Biaxial strain in the (001) plane as a means of setting the minimum optical phonon frequency of SiO2 (rutile)

Calculations with non-SCC DFTB in DFTB+ are used to locate the biaxial strain in the (001) plane at which the minimum optical phonon frequency of SiO2 (rutile) reaches 219.05 cm⁻¹ to within 2.00 cm⁻¹. Runs are limited to -2, -1, 0, +1 and +2 %, and no intermediate settings are available.

We begin at 0 %, which gives 209.82 cm⁻¹. The value falls short of the target. Since one run alone does not indicate the direction, we try -1 % next and obtain 197.91 cm⁻¹. A linear estimate from the last two results places the target near +0.8 %. We therefore run at +1 %, the closest available setting, and obtain 220.21 cm⁻¹. The result is within the tolerance of the target value, so no further runs are needed.